### Finding the strain along [111] under uniaxial stress for a target uniaxial stress in Mg2CdAg (Heusler)

This search concerns Mg2CdAg (Heusler) and its uniaxial stress. The target is -1.091 GPa, with a tolerance of 0.200 GPa. The setting to vary is the strain along [111] under uniaxial stress, and the runs use PBEsol in VASP. Calculations are available only at -2, -1, +1 and +2 %.

At +1 %, the first run gives 1.120 GPa. At this point the value is too high. The relevant fact is that more stretching needs more tensile stress. This points to -1 % as the next setting. The run gives -1.228 GPa.

The result lies within the tolerance. The search took two runs in total. Exactly -1.091 GPa would lie at about -0.88 %. This follows from interpolating between the runs.